Screening crystals of three elements by band gap

Among 11 crystals of three elements, the aim was to find one whose band gap is 6.51 eV, give or take 0.20 eV. Each candidate was calculated in turn with PBEsol+D3(BJ)-ATM, using the unnamed plane-wave code.

The table below gives the volume per atom for each candidate, taken from earlier calculations.

| candidate | structure | volume per atom (Å³) |
|---|---|---|
| In3AsP2 | P3m1 | 25.610 |
| Ga3AsP2 | P3m1 | 20.424 |
| GaInTe2 | P-6m2 | 30.634 |
| GaAl3N4 | P-43m | 10.546 |
| NbMo3S8 | P-6m2 | 16.784 |
| Al3AsP2 | P3m1 | 20.758 |
| LiAlO2 | R-3m | 7.859 |
| LaCuO2 | R-3m | 17.384 |
| YAlO3 | Imma | 9.911 |
| CuScO2 | R-3m | 12.304 |
| Zn3HgTe4 | P-43m | 28.485 |

Among crystals of three elements, a larger volume per atom usually goes with a smaller band gap, at least in earlier results. That steered which candidates I picked.

For CuScO2, the first candidate, the band gap came out as 2.18 eV. That is too low, so the next candidate had a smaller volume per atom: LiAlO2, at 7.859 Å³. It gave 6.59 eV. So this is the crystal in question, and the search ended after two runs.